We have 9 crystals that contain zinc and want one whose band gap is 3.997 eV, give or take 0.200 eV. The band gap is calculated with the unnamed plane-wave code at the HSE06 level, one crystal at a time. A separate method, r2SCAN, was used to relax the crystal structures before these calculations were run. We can make use of the mean atomic mass, which is known for every candidate and given in this table.

\begin{tabular}{lrr}
\hline
candidate & structure & mean atomic mass (u) \\
\hline
ZnAu2SnS4 & I-42m & 88 \\
ZnCdC2N4 & P-3m1 & 32 \\
ZnGaCuIr & I-4m2 & 98 \\
CsLiZnF4 & P4/mmm & 40 \\
MgZnO2 & R-3m & 30 \\
Mg5ZnTe6 & P-31m & 79 \\
ZnGeAsP & P-4 & 61 \\
ZnCu2SiSe4 & I-4 & 67 \\
MgZnO2 & R3m & 30 \\
\hline
\end{tabular}

Earlier results for crystals that contain zinc show that those with a higher mean atomic mass mostly have a smaller band gap. We use this to guide our choice.

First, ZnCdC2N4: the calculation gives 3.509 eV. Too low. Following the rule of thumb, we move to a lower mean atomic mass and try MgZnO2 (R-3m) (30 u), which gives 4.112 eV. The result is near enough to 3.997 eV, and this crystal is the one we wanted.